Using PBEsol in VASP, the biaxial strain in the (001) plane was adjusted from run to run to bring the Fermi velocity of TaWC2 (P4/mmm) to 8.451 ×10⁵ m/s, within 0.010 ×10⁵ m/s. The available settings are limited to -1.5, -0.75, 0, +0.75 and +1.5 %.

A first calculation at +0.75 % returns 8.316 ×10⁵ m/s. The result is under the target, but one run alone gives no direction. At 0 %, the value is 8.393 ×10⁵ m/s. The last two runs, joined by a straight line, point to about −0.56 %. Taking the nearest available setting, −0.75 %, gives 8.452 ×10⁵ m/s. That lies close enough to 8.451 ×10⁵ m/s, and the search stops after three runs.

For reference, the runs are summarised below in the order in which they were performed.

\begin{tabular}{lr}
\hline
strain (\%) & mean Fermi velocity (×10⁵ m/s) \\
\hline
0.75 & 8.316 \\
0 & 8.393 \\
-0.75 & 8.452 \\
\hline
\end{tabular}